**Finding the biaxial strain in the (0001) plane that gives TiSiC2 (P6_3mc) a target in-plane stress**

Calculations with PET-OMAD-S in UPET are used to find out at which biaxial strain in the (0001) plane the in-plane stress of TiSiC2 (P6_3mc) equals -3.07 GPa, to within 0.70 GPa. The set of settings for which runs can be carried out is fixed to -2, -1, +1 and +2 %.

A first run is made at +1 %. It gives 3.07 GPa.

Because more stretching needs more tensile stress, and the value so far is too high, the workflow moves to -1 %. This run gives -3.43 GPa. This value matches -3.07 GPa within the tolerance, which ends the search.